Aim: a crystal among 10 crystals that contain tin with a Young's modulus of 109.32 GPa, within 7.00 GPa. Method: SevenNet-l3i5 in SevenNet, one candidate at a time.

Before starting, I collect the known formation energy of each candidate from earlier calculations in a table.

| candidate | structure | formation energy (eV/atom) |
|---|---|---|
| BaZr2SnO6 | Pmm2 | -2.805 |
| Ba2RuSnO6 | Fm-3m | -1.912 |
| Ni4CuAuSn2 | Amm2 | -0.118 |
| Ag4Au4Sn | Imm2 | -0.053 |
| ZnNiSn2 | P-3m1 | -0.180 |
| CaSnBi2O6 | R-3 | -1.718 |
| W3SnC | Pm-3m | 0.334 |
| BaSrTiSnO6 | F-43m | -2.651 |
| SiSn | P3m1 | 0.170 |
| ZrHf2Si4SnO16 | Immm | -2.651 |

For crystals that contain tin, earlier results show the formation energy and the Young's modulus mostly moving in opposite directions: a higher formation energy, a lower Young's modulus. I choose the candidates with this in mind. The first candidate is BaSrTiSnO6, which gives 225.18 GPa. Since the result exceeds the target, I choose CaSnBi2O6, with a higher formation energy of -1.718 eV/atom. It yields 104.43 GPa. This crystal is the one I was looking for, so the search ends here.